Identifying a crystal with a given elastic constant C13 among crystals of space group P4/mmm

Which of 15 crystals of space group P4/mmm has an elastic constant C13 of 222.52 GPa, within 7.00 GPa? The elastic constant C13 is calculated for one candidate at a time with MACE-MPA-0 in MACE.

The table below lists the formation energy of the candidates, as obtained in earlier calculations.

| candidate | formation energy (eV/atom) |
|---|---|
| La2Al8Fe | -0.30 |
| CaRhSO2 | -1.16 |
| Ba3ZnP2O | -1.28 |
| AlCo6Cu | -0.03 |
| FeAuIr6 | 0.17 |
| Ti5Cu3 | -0.10 |
| HfNiSi2 | -0.44 |
| YPbPO | -1.29 |
| Sr2HfTaO6 | -3.26 |
| Fe2CoNi8Pd | -0.03 |
| NbAlRu2 | -0.57 |
| Ta3Ru5W2 | -0.13 |
| TaIr2Mo | -0.42 |
| SrTi3O6 | -2.83 |
| Nb2FeRu | -0.14 |

Earlier results for crystals of space group P4/mmm show a tendency for the elastic constant C13 to be higher when the formation energy is higher. This is used to guide the selection. We start with Ta3Ru5W2, which gives 184.83 GPa. Since the result is too low, the next candidate should have a higher formation energy. We choose AlCo6Cu, with -0.03 eV/atom, and obtain 148.99 GPa. The result for AlCo6Cu moved away from the target, against the rule of thumb, so the formation energy is not all that counts. The search continues. Since the result is too low, the next candidate should have a higher formation energy. We choose FeAuIr6, with 0.17 eV/atom, and obtain 228.94 GPa. With 228.94 GPa, FeAuIr6 meets the target, so three runs were needed in total.